Here's the question. At what pressure does the band gap of ZnTe (P6_3mc) reach 2.53 eV, within 0.02 eV? We answer it with G0W0@r2SCAN calculations in VASP. We didn't relax the structures in this step. They'd been relaxed with HSE06 before. We can't pick any setting we like. We can run at 0, 1, 2 and 4 GPa, and only there.

We start at 0 GPa. That gives 2.42 eV. Too low at the extreme setting. So we can drop that end and look only the other way. 1 GPa is next. The result is 2.53 eV. That is close enough to 2.53 eV. The search is done after two runs.